Using PET-OMat-S in UPET 0.3.1, the strain along [11-20] under uniaxial stress is varied until the transverse strain of CoCu (WC type) lies within 0.050 % of -0.533 %. The available settings were limited to -1.6, -0.8, +0.8 and +1.6 %.

The search begins at +0.8 %, with a result of -0.263 %. So far the result is too high, and because a crystal that is stretched in one direction usually shrinks across it, the search moves to +1.6 %. There the calculation gives -0.526 %. With this value inside the tolerance, the search stops after two runs.